To find the pressure at which BN (zinc blende) has a mean nearest-neighbour distance of 1.560 Å (within 0.001 Å), I ran a series of r2SCAN calculations in VASP. The available settings are limited to 0, 2, 4, 6 and 8 GPa, so the answer has to be taken from among these.

At 0 GPa, the calculation gives 1.565 Å. Because pressure usually brings the atoms closer together, and the current value is too high, the appropriate next step is 2 GPa. The run there gives 1.562 Å. A straight line through the last two runs reaches the target at about 3.3 GPa. The nearest available setting is 4 GPa, which gave 1.559 Å. This meets the target within the tolerance. The search is complete after three runs.